The objective was a maximum zone-centre phonon frequency without LO shift of 101 cm⁻¹, within 6 cm⁻¹, from one of 15 crystals of space group P-3m1 that contain tellurium. Candidates were calculated one after another in the unnamed plane-wave code with rVV10.

Previously calculated volumes per atom of the candidates are listed below.

| candidate | volume per atom (Å³) |
|---|---|
| Ga2Pb2Te5 | 31.498 |
| Ge2Bi2Te5 | 33.093 |
| Ga2Sn2Te5 | 30.894 |
| Zr2Te3Se | 30.194 |
| Pb2Bi2Te5 | 36.635 |
| Ba2Bi2Te5 | 40.200 |
| GeSb4Te7 | 33.114 |
| ZrSn3Te8 | 32.801 |
| CdSb4Te7 | 33.292 |
| Sc4GeTe7 | 30.309 |
| GeSnTe4 | 31.160 |
| Mg2Bi2Te5 | 35.326 |
| NbTeSe | 25.376 |
| GeBi4Te7 | 34.782 |
| TaWTe4 | 27.448 |

The candidates were ordered using a trend found in earlier results for crystals of space group P-3m1 that contain tellurium: those with a larger volume per atom mostly had a lower maximum zone-centre phonon frequency without LO shift. The first candidate was Ga2Pb2Te5, with a maximum zone-centre phonon frequency without LO shift of 131 cm⁻¹. With the result too high, the search moved to a larger volume per atom: CdSb4Te7 (33.292 Å³), which gave 155 cm⁻¹. The result for CdSb4Te7 moved away from the target, contrary to the rule of thumb, so the volume per atom was not all that counted. The search continued. To bring the value down, a larger volume per atom was needed. Pb2Bi2Te5, at 36.635 Å³, was calculated and returned 129 cm⁻¹. The value was above the target. Ba2Bi2Te5 followed, with a larger volume per atom of 40.200 Å³, and yielded 103 cm⁻¹. This crystal satisfied the criterion, and the search was closed.